This memo reports a search among 9 crystals of three elements for one with a longitudinal speed of sound of 3.4 km/s, to within 0.1 km/s. Candidates are calculated one after another with PBEsol using SIESTA. The mean atomic mass of every candidate is already known and is listed below.

| candidate | structure | mean atomic mass (u) |
|---|---|---|
| NaTaO2 | P6_3/mmc | 59 |
| Zr3WN4 | Pm-3m | 64 |
| NiAuSn8 | C222 | 121 |
| NaAlO2 | R-3m | 20 |
| Ga2GeSe | I-42d | 73 |
| YPt3B | R-3m | 137 |
| CaWO3 | cubic perovskite | 54 |
| TaNbN2 | Imm2 | 75 |
| LiCuPd | Imma | 59 |

Earlier results for crystals of three elements show that those with a higher mean atomic mass mostly have a lower longitudinal speed of sound. This guides the choice of candidates.

First up is NaTaO2, at 5.9 km/s. Too high. Moving to a higher mean atomic mass, the next candidate is NiAuSn8 (121 u), which gives 3.5 km/s. That matches the target of 3.4 km/s, and the search ends after two runs.